# Picking out one of the crystals of two elements with a given maximum zone-centre phonon frequency without LO shift

The task is to find, among 12 crystals of two elements, a crystal with a maximum zone-centre phonon frequency without LO shift of 793.36 cm⁻¹, to within 20.00 cm⁻¹, calculating one candidate at a time with r2SCAN in the unnamed code.

Here is the volume per atom for each candidate, taken from earlier calculations:

```
candidate         volume per atom (Å³)
CdPd (WC type)                    17.3
AlN (NiAs type)                    8.4
TiGe (NiAs type)                  17.9
Rh2O3 (R-3c)                      10.6
TiCu (P3m1)                       14.7
CO2 (P2_1/c)                       7.4
Rb3As (P6_3/mmc)                  43.0
SiSn (Cm)                         26.9
Pd5Sn (R32)                       15.6
Al5Cu (P-3m1)                     15.1
Ge4C (I-4m2)                      17.9
Sn3N4 (P31c)                      16.9
```

We lean on earlier results for crystals of two elements here, which show that those with a larger volume per atom mostly have a lower maximum zone-centre phonon frequency without LO shift.

Beginning with SiSn, we get a maximum zone-centre phonon frequency without LO shift of 421.44 cm⁻¹. We're below the target, so we pick CdPd, whose volume per atom of 17.3 Å³ is smaller. That gives 197.13 cm⁻¹. That went the wrong way: CdPd takes us further from the target, which shows the volume per atom alone doesn't decide it. We keep going. We're below the target, so we pick CO2, whose volume per atom of 7.4 Å³ is smaller. That gives 1422.05 cm⁻¹. The linear estimate from the last two results is a volume per atom of about 12.5 Å³. Of those left, Rh2O3 is nearest, with 10.6 Å³, and it comes out at 626.86 cm⁻¹. Drawing a straight line through the last two points, the target should sit near a volume per atom of 9.9 Å³. The closest remaining candidate is AlN, at 8.4 Å³, which gives 805.10 cm⁻¹. That matches the target of 793.36 cm⁻¹, so this is the crystal the search was after.